**A screen of films with (100) faces by minimum direct gap**

Our aim was to find a candidate among 11 films with (100) faces with a minimum direct gap within 0.1 eV of 2.0 eV. The calculations were done one crystal at a time in GPAW 26.7.0 with LDA. For each candidate, the mean nearest-neighbour distance is known from previous calculations:

```
candidate        crystal structure    film  mean nearest-neighbour distance (Å)
HfO2(100)                 P4_2/nmc   3.5 Å                               1.9677
KAuCl4(100)                 I4/mcm  10.6 Å                               2.4151
AlIn2SbAs2(100)               Imm2   4.3 Å                               2.5146
Li2LuCl5(100)                 I4/m  12.1 Å                               2.3398
Zn3SeS2(100)                  Imm2   7.6 Å                               2.2606
HfSnO4(100)                   Cmmm   6.7 Å                               1.9801
GaTlSe2(100)                I4/mcm  11.7 Å                               2.6057
ScIn3Te4(100)                I-42m   8.3 Å                               2.9018
Al3As2P(100)                 I-4m2   7.9 Å                               2.3740
CsPbBr3(100)                I4/mcm  11.9 Å                               2.9962
HfTiO4(100)                  I-4m2   5.8 Å                               1.8763
```

Our choice was guided by earlier results for films with (100) faces, where those with a larger mean nearest-neighbour distance mostly have a smaller minimum direct gap.

1. For ScIn3Te4(100), our first candidate, we get a minimum direct gap of 0.7 eV.
2. This is lower than we want, so we went to KAuCl4(100), whose mean nearest-neighbour distance of 2.4151 Å is smaller. We get 1.4 eV.
3. Following a straight line through the last two points, the target should be at a mean nearest-neighbour distance of roughly 1.9979 Å. HfSnO4(100) (1.9801 Å) is the closest remaining candidate, and it gives 2.0 eV.

This crystal fits the target of 2.0 eV, and the search ends after three runs.